Search among 9 crystals that contain aluminium for a minimum direct gap of 0.26 eV, tolerance 0.06 eV. Method: PBEsol in VASP, one candidate per run. From earlier calculations, the formation energy of every candidate is known. It is listed below.

| candidate | formation energy (eV/atom) |
|---|---|
| TaAlO4 (I-4m2) | -2.96 |
| AlIn2Sb2P (Cm) | -0.14 |
| Al2Cu2TeS3 (C2) | -0.66 |
| ScAl2InO6 (I-42m) | -2.71 |
| Al2Ga3Sb3P2 (Imm2) | -0.20 |
| ScAl2BiO6 (P2_1/c) | -2.57 |
| Y6AlInN8 (C2/m) | -1.49 |
| Al2CoO4 (spinel) | -2.44 |
| YSc2Al2N5 (I4mm) | -1.53 |

For crystals that contain aluminium, earlier results show a trend: those with a higher formation energy mostly have a smaller minimum direct gap. The search uses this. Run 1 is ScAl2BiO6. The minimum direct gap comes out at 1.80 eV. Above target. Next candidate: AlIn2Sb2P, whose formation energy is higher at -0.14 eV/atom. Result: 0.23 eV. The target was 0.26 eV. This crystal meets it, so the search stops.